Matching a target Young's modulus within a set of crystals that contain zirconium

Which of 10 crystals that contain zirconium has a Young's modulus of 88.1 GPa, within 7.0 GPa? We calculate the Young's modulus with PET-MAD-S 1.6 in UPET 0.3.1, one candidate after another.

The table below collects the volume per atom of every candidate from earlier calculations.

```
candidate	structure	volume per atom (Å³)
Zr2SiN4	I-42d	12.577
ZrHfTiWSi8	P2	14.881
Sc5ZrVTe2	Amm2	22.508
SrZrO3	cubic perovskite	14.227
Zr2Ta2Si3Ge	Pm	17.290
ZrTa2MoSi2	Fmm2	16.304
Zr2SN2	P6_3/mmc	14.596
ZrHfVN3	P3m1	10.841
Sr2ZrAs4C	C2/m	21.728
ZrWTe4	Pc	27.903
```

For crystals that contain zirconium, earlier results link a larger volume per atom to a mostly lower Young's modulus, and the search relies on this link.

We calculate ZrHfVN3 first and obtain 345.9 GPa. We continue with Sc5ZrVTe2, whose volume per atom is larger at 22.508 Å³, because the last result is too high. This yields 90.4 GPa. The value lies within the tolerance, so this is the crystal in question and no further candidates need checking.